I wanted to find out which of 15 crystals that contain chlorine had a minimum direct gap of 6.35 eV, within 0.20 eV. The candidates were calculated one at a time with GLLB-SC in GPAW 26.7.0. The atomic positions and cell shapes came from an earlier relaxation with LDA.

Before the search began, the mean atomic mass of each candidate was known. It is given below.

| candidate | mean atomic mass (u) |
|---|---|
| Ba2PCl (R-3m) | 85 |
| K2BrCl (R-3m) | 48 |
| Tl2TeCl6 (Fm-3m) | 83 |
| K2ICl (R-3m) | 60 |
| CaClF (half-Heusler) | 32 |
| Cs2TeCl6 (Fm-3m) | 67 |
| Cs2GeCl6 (Fm-3m) | 61 |
| Rb4Ca3CdCl12 (Im-3m) | 50 |
| Cs2Pb2Br3Cl3 (Cm) | 103 |
| Na3ClO (Pm-3m) | 24 |
| K3ClO (Pm-3m) | 34 |
| Rb2TeCl6 (Fm-3m) | 57 |
| RbNaPb2Cl6 (P4/mmm) | 74 |
| K2TeCl6 (Fm-3m) | 46 |
| PbClF (half-Heusler) | 87 |

For crystals that contain chlorine, earlier results had shown that a higher mean atomic mass mostly went with a smaller minimum direct gap. The next candidate was chosen with this in mind.

First, Cs2GeCl6 was calculated, giving a minimum direct gap of 3.96 eV. This was too low, so a crystal with a lower mean atomic mass was chosen next: K3ClO, whose mean atomic mass was 34 u. It gave 4.72 eV. The value was too low. The next candidate therefore had a lower mean atomic mass: Na3ClO, with 24 u, which gave 6.23 eV. This crystal was therefore the one sought, found after three runs.